This search goes through 16 crystals that contain hafnium for a minimum direct gap of 2.25 eV, within 0.10 eV. PBEsol calculations in GPAW 26.7.0 treat one candidate at a time. Below is the formation energy for each candidate, as found in earlier calculations.

\begin{tabular}{lr}
\hline
candidate & formation energy (eV/atom) \\
\hline
ZrHfSe4 (I4\_1/a) & -1.0785 \\
HfNiPb (half-Heusler) & -0.3948 \\
HfSiC2 (R3m) & 0.0089 \\
HfCdO3 (Cm) & -2.4470 \\
Ba2Hf7Se16 (R-3) & -1.3562 \\
Ca2HfSnO6 (P4/mmm) & -2.7165 \\
BaHf2PbO6 (Amm2) & -2.9753 \\
Ce2HfO6 (P-3m1) & -3.4706 \\
ZrHfGe2O8 (Pm) & -2.5303 \\
Zr3HfO8 (Pm-3m) & -3.5067 \\
Sr2ZrHfN4 (C2/m) & -1.4751 \\
Hf2CoCuGe2 (R3m) & -0.5831 \\
Hf2SeS3 (Imm2) & -1.5269 \\
ZrHfS4 (I4\_1/a) & -1.4052 \\
HfSn3O8 (P2) & -2.1827 \\
Hf3N4 (C2/m) & -1.7381 \\
\hline
\end{tabular}

The choice is guided by earlier results for crystals that contain hafnium: where the formation energy is higher, the minimum direct gap is mostly smaller.

The search starts with ZrHfSe4, which gives 0.64 eV. Below the target. ZrHfGe2O8 has a lower formation energy, -2.5303 eV/atom, and gives 3.95 eV. The last two results, joined by a straight line, reach the target at a formation energy of about -1.7847 eV/atom. Of those left, Hf3N4 (-1.7381 eV/atom) is closest. It gives 0.90 eV. A linear estimate from the last two results gives a formation energy of about -2.0887 eV/atom. The closest remaining candidate is HfSn3O8, with -2.1827 eV/atom. It gives 2.33 eV. A match. Search finished after four runs.